Which biaxial strain in the (001) plane puts the density of Ta3NbC4 (C2/m) at 12.62 g/cm³, within 0.04 g/cm³? Calculations with r2SCAN in VASP settle it. Runs are only available at 0, +1, +2 and +3 %.

A first run at 0 % gives 12.70 g/cm³. The value is too high, and since stretching a crystal usually lowers its density, the next run uses +2 %. It gives 12.34 g/cm³.

Since the target falls between 0 % and +2 %, I tried +1 % in between and got 12.52 g/cm³. Neither 0 % nor +1 % gets within the tolerance of the target, although 12.62 g/cm³ lies between their results and no setting exists between them. 0 % is closest with 12.70 g/cm³, and interpolating between the two gives about +0.4 %.